## Tuning the volume per atom of SiO2 (C222_1) through the strain along [100] under uniaxial stress

We searched for the strain along [100] under uniaxial stress that gave SiO2 (C222_1) a volume per atom of 15.614 Å³, within 0.040 Å³. The calculations used PET-OMat-S in UPET. Runs were possible only at -2, -1, 0, +1 and +2 %.

First we tried -1 %. That gave 15.430 Å³.

So far the result was too low. It is known that stretching a crystal usually gives it more volume. That pointed to +1 % as the next setting. The run gave 15.821 Å³.

A linear estimate put the target at about -0.1 %. The next run used 0 %, the nearest setting. Result: 15.628 Å³.

This was within the tolerance. The search stopped.